# The density of ScH4NF4 (I4/mcm) as a function of the pressure

To find the pressure that brings the density of ScH4NF4 (I4/mcm) to 2.446 g/cm³ within 0.010 g/cm³, a series of PBE+D3(BJ) calculations was run in VASP. Calculations are, however, available only at 0, 2, 4 and 6 GPa, so the answer must be drawn from these settings alone.

At 0 GPa, the calculation yields 2.255 g/cm³. Because pressure raises the density, a value that is too low indicates which side of the range to explore. The next run, at 2 GPa, yields 2.363 g/cm³. Taking the last two results to lie on a straight line gives an estimate of about 3.5 GPa, and the run is made at the nearest available setting, 4 GPa. It gives 2.451 g/cm³. As this is within the tolerance of the target, the search is complete, having required three runs in all.